## Mean nearest-neighbour distance of ZrMoN2 (P-3m1) as a function of biaxial strain in the (11-20) plane

This search looks for the biaxial strain in the (11-20) plane at which the mean nearest-neighbour distance of ZrMoN2 (P-3m1) comes to 2.2015 Å, to within 0.0020 Å. r2SCAN+D3(BJ) calculations, run in the unnamed plane-wave code. The grid of settings is fixed at -1.5, 0, +1.5 and +3 %, so every run has to use one of these.

Run 1: 0 %, result 2.2158 Å. As stretching a crystal usually moves its atoms apart, a value that is too high calls for a step toward -1.5 %. That run gives 2.2002 Å.

At -1.5 % the result, 2.2002 Å, meets the target of 2.2015 Å. Interpolated setting for exactly 2.2015 Å: about -1.38 %.